Using r2SCAN in the unnamed plane-wave code, we calculate the density of Ag (fcc) at several values of the pressure until it reaches 11.5 g/cm³, within 0.1 g/cm³. Calculations are available only at -2, -1, 0, 0.9, 2.1, 4.5, 9, 15, 22.5 and 30 GPa, so the answer has to be chosen from among these settings.

The search opens with a run at 22.5 GPa, which gives 12.0 g/cm³. As the value we have is too high, we use the fact that pressure raises the density to decide where to go next. This points to 15 GPa, for which the calculation gives 11.5 g/cm³. That is close enough to the target, and the search is complete after two runs.